**Finding the strain along [001] under uniaxial stress at which Ge2N2O (Cmc2_1) reaches a target minimum direct gap**

At what strain along [001] under uniaxial stress is the minimum direct gap of Ge2N2O (Cmc2_1) equal to 2.586 eV, within 0.010 eV? We answer with PBE runs in GPAW. The search is restricted to -1.2, 0, +1.2 and +2.4 %, since no other settings can be run.

We begin at 0 % and obtain 2.746 eV.

One run above the target fixes no direction, so a second is made at +1.2 %, giving 2.673 eV.

A straight line through the last two runs reaches the target at about +2.6 %. The nearest available setting is +2.4 %, which gives 2.583 eV.

This lies within the tolerance, so the search ends after three runs.